We want to know at which share of P replaced by As the Young's modulus of InP (zinc blende) reaches 40.1 GPa, within 2.0 GPa. We answer this with GFN1-xTB calculations in tblite. Runs are available at 0, 25, 50, 75 and 100 % and at no other settings.

A first calculation at 25 % returns 58.7 GPa.
The value lies above the target. One point does not show the direction of change, so we try 50 % next and get 50.1 GPa.
From the last two results, a linear estimate places the target at roughly 79 %. The run at 75 %, the nearest available setting, yields 41.3 GPa.
That is within the tolerance, and the search stops here, after three runs in total.